This workflow searches 15 crystals of space group Cmmm that contain nickel for one whose mean nearest-neighbour distance equals 2.4539 Å to within 0.0090 Å, calculating candidates one after another with PBEsol in VASP.

For all candidates the mean atomic mass is known in advance, as the following table shows.

```
candidate,mean atomic mass (u)
ZrNbNi4Si4,53.12
Fe9NiSn2,66.56
Al4NiCuIr2,76.83
TiNi2PtSi8,48.75
ZrInCdNi2,87.17
Al6NiPt2Ru3,76.16
MnNi2Pd2Pt3,121.30
Co2NiRu3,79.96
In3CoNi2,86.80
Ni3PdSi8,42.26
FeNi7,58.34
Al4NiIr2Ru,81.52
ZrNiH2,37.98
Fe3Ni,56.56
Fe5Co3Ni2,57.34
```

For crystals of space group Cmmm that contain nickel, a higher mean atomic mass has mostly been found together with a larger mean nearest-neighbour distance in earlier results. The search uses this to decide which candidate to calculate next.

1. The search starts with In3CoNi2, and the calculation gives 2.5724 Å.
2. Since the result lies above the target, a crystal with a lower mean atomic mass is taken next: Al6NiPt2Ru3, at 76.16 u, which gives 2.5494 Å.
3. With the last result too high, Fe9NiSn2 is chosen next for its lower mean atomic mass of 66.56 u. Its calculation gives 2.5379 Å.
4. This is too high, so the next candidate should have a lower mean atomic mass. The choice is Fe3Ni, whose mean atomic mass is 56.56 u, and it gives 2.4091 Å.
5. The linear estimate from the last two results is a mean atomic mass of about 60.04 u. Among those left, FeNi7 lies closest (58.34 u) and gives 2.4531 Å.

This crystal satisfies the target within the tolerance, which ends the search after five runs.